There are 9 crystals of space group Pa-3 to choose from. We want one whose mean nearest-neighbour distance is 2.5812 Å, to within 0.0300 Å. The mean nearest-neighbour distance is calculated for each candidate in turn, with GPAW at the r2SCAN level.

The table below gives the known mean atomic mass of each candidate.

```
candidate  mean atomic mass (u)
SnTe2                       125
MgH2                          9
CoP2                         40
PtBi2                       204
GeN2                         34
CoS2                         41
PtSb2                       146
CoTe2                       105
PdSe2                        88
```

In earlier results for crystals of space group Pa-3, candidates whose mean atomic mass is higher mostly have a mean nearest-neighbour distance that is larger. We rely on this when choosing.

The search begins with PtSb2, which gives 2.6941 Å. Since the value is too high, we look for a lower mean atomic mass. SnTe2 has 125 u. It gives 2.9114 Å. With SnTe2, the value moved away from the target. This shows that the mean atomic mass is only a rough guide. Since the value is too high, we look for a lower mean atomic mass. PdSe2 has 88 u. It gives 2.4654 Å. Drawing a straight line through the last two results gives a mean atomic mass of about 98 u. We pick CoTe2, whose mean atomic mass of 105 u is closest. It gives 2.5873 Å. This crystal matches the target within the tolerance. The search is done.